## ScSbTeSe2 (single layer): reaching a target mean nearest-neighbour distance by varying the share of Te replaced by S

Using UPET with PET-MAD-S 1.6+D3(BJ), we search for the share of Te replaced by S at which the mean nearest-neighbour distance of ScSbTeSe2 (single layer) equals 2.81 Å to within 0.01 Å. For this question, results are available only for 0, 25, 50, 75 and 100 %.

The first run, at 100 %, gives 2.68 Å. Since the first run sat at an extreme setting and gave too low a value, only one direction is left to search. The next run used 75 %. It gave 2.69 Å. That step helped, though not enough, so we continue to 50 %. The result there is 2.70 Å. We moved in the right direction but did not go far enough. The next run is at 25 %, further on, and gives 2.74 Å. The direction was right, but the target is not yet reached. Going on to 0 %, we obtain 2.81 Å. This value is close enough to the target, so the search is finished.